Using ABINIT 10.8.3 with PBEsol, we determine the biaxial strain in the (0001) plane at which the Fermi velocity of VMoN2 (P-3m1) comes to 4.69 ×10⁵ m/s, allowing a tolerance of 0.02 ×10⁵ m/s. Runs are limited to -2.4, -1.2, 0, +1.2 and +2.4 %, and no intermediate settings are available.

The initial calculation at 0 % yields 4.96 ×10⁵ m/s. As the result is too high and the direction of change is not yet known, a second calculation follows at -2.4 %. It yields 5.16 ×10⁵ m/s.

A linear estimate from the last two results places the target near +3.2 %. We therefore run at +2.4 %, the closest available setting, and obtain 4.68 ×10⁵ m/s. The result is within the tolerance of the target value, so no further runs are needed.

The following table collects all of these runs in the sequence in which they were performed.

```
strain (%)  mean Fermi velocity (×10⁵ m/s)
0                                     4.96
-2.4                                  5.16
2.4                                   4.68
```